We want to find the strain along [010] under uniaxial stress at which ReW3 (Immm) has a uniaxial stress of -7.87 GPa, give or take 0.70 GPa. The runs use EAM in LAMMPS 22 Jul 2025. Calculations are possible at -1.6, -0.8, +0.8 and +1.6 %, and at no other settings.

Running at +0.8 % first, we obtain 3.19 GPa. We know that more stretching needs more tensile stress. With the current value too high, the workflow steps to -0.8 % and obtains -3.61 GPa. Drawing a straight line through the last two points puts the target near -1.80 %. We run at -1.6 %, the closest setting we can use, and get -7.79 GPa. The result falls within the tolerance, which completes the search.